# What biaxial strain in the (001) plane gives LiInTeO (Pmm2) the mean nearest-neighbour distance we want?

The aim is to find the biaxial strain in the (001) plane that gives LiInTeO (Pmm2) a mean nearest-neighbour distance of 2.2879 Å, within 0.0006 Å. This is worked out with a series of calculations using PBEsol in CP2K. The choice is limited to the settings that can actually be calculated, namely -2.25, -1.5, -0.75 and 0 %.

At 0 %, the first calculation comes out at 2.2920 Å. Physics gives a clear hint here, since stretching a crystal usually moves its atoms apart. As the value so far is too high, the next step is -1.5 %, which yields 2.2837 Å. A linear estimate from the last two runs points to about -0.74 %. The nearest setting we can use is -0.75 %, and it gives 2.2877 Å. This is close enough to the target of 2.2879 Å, and the search stops.